To pin down the pressure at which WTeS (P-6m2) had a density of 10.059 g/cm³, within 0.040 g/cm³, a series of PBE+D3(BJ) runs was made in VASP 6.6.1. Only a fixed set of settings was available for the simulations: 0, 1.5, 3 and 6 GPa.

The first run, at 0 GPa, gave 9.258 g/cm³.

With the current value too low, the search drew on a basic fact: pressure raises the density. Following it, the next run was made at 1.5 GPa and gave 9.503 g/cm³.

According to a linear estimate from the last two points, the target lay at about 4.9 GPa. The run at 6 GPa, the nearest setting, gave 10.048 g/cm³.

This result fell within the tolerance, so no further runs were needed. In all, the search took three runs.